Which of 13 crystals that contain yttrium has a maximum zone-centre phonon frequency without LO shift of 422 cm⁻¹, within 40 cm⁻¹? The maximum zone-centre phonon frequency without LO shift is calculated for one candidate at a time with MACE-MPA-0 in MACE.

The mean atomic mass of each candidate is already known and is listed below.

| candidate | mean atomic mass (u) |
|---|---|
| Y2TaNO8 (Cm) | 41.73 |
| Y2TiSiO7 (Cm) | 33.25 |
| YGa5N6 (Cm) | 43.46 |
| Y3AlSi6N8O6 (Cm) | 27.93 |
| YGaO3 (cubic perovskite) | 41.33 |
| YScGa2N4 (R3m) | 41.17 |
| YTaNbAlO8 (P2) | 43.14 |
| Y4AlGaAs6 (P3m1) | 75.16 |
| YInB2N4 (Cm) | 35.17 |
| YScO3 (R-3c) | 36.37 |
| Y2Ga3N5 (I4/mmm) | 45.70 |
| YAlCo3Si (P6_3/mmc) | 53.46 |
| YSc3Ga3In2P9 (P31m) | 52.30 |

The selection is guided by a trend seen in earlier results for crystals that contain yttrium: those with a higher mean atomic mass tend to have a lower maximum zone-centre phonon frequency without LO shift. The search starts with YInB2N4, and the result is 1222 cm⁻¹. Since the value exceeds the target, the next candidate has a higher mean atomic mass. This is YAlCo3Si (53.46 u), which yields 437 cm⁻¹. Since the value is sufficiently close to the target of 422 cm⁻¹, this is the crystal that was being looked for. The search required two runs.